**Locating the biaxial strain in the (10-10) plane at which SiO2 (P6_222) attains a given minimum direct gap**

We seek the biaxial strain in the (10-10) plane at which the minimum direct gap of SiO2 (P6_222) equals 5.783 eV to within 0.010 eV. The calculations use PBEsol as implemented in VASP 6.6.1. Runs are limited to -1.2, 0, +1.2 and +2.4 %, and no intermediate settings are available.

A first calculation is made at 0 % and gives 5.718 eV. The value falls short of the target. Since one run alone does not indicate the direction, we try −1.2 % next and obtain 5.782 eV. The result is within the tolerance of the target value, so no further runs are needed.